The question was at which share of As replaced by Sb the lattice parameter b of Ga2In2As3P (Pmm2) comes to 4.309 Å, within 0.010 Å. I answered it by calculations with PBE in VASP 6.6.1. Please keep in mind that the runs are restricted to 0, 16.7, 50, 83.3 and 100 %.

The first run, at 0 %, gave 4.175 Å. 16.7 % was tried next, because the first run, made at the end of the range of settings, gave a value that was too low and left candidates on one side only. It gave 4.212 Å. A linear estimate based on the last two runs gives about 60 %, so I took the nearest available setting, 50 %. It gave 4.302 Å. As this is within the tolerance, no further runs were needed. The search took three runs in total.